### Sc3AlGa2N6 (Cm): setting the density by changing the pressure

The target is a density of 4.37 g/cm³ for Sc3AlGa2N6 (Cm), with a tolerance of 0.03 g/cm³. The pressure is varied, and each setting is calculated with PET-OMat-S in UPET. Only the values 0, 4, 8, 12 and 16 GPa can be sampled in the calculations.

The starting point is 0 GPa. It gives 4.22 g/cm³. The value so far is too low. We know that pressure raises the density. The next run therefore used 4 GPa. It gave 4.35 g/cm³. This meets the target of 4.37 g/cm³ within the tolerance. The search ends.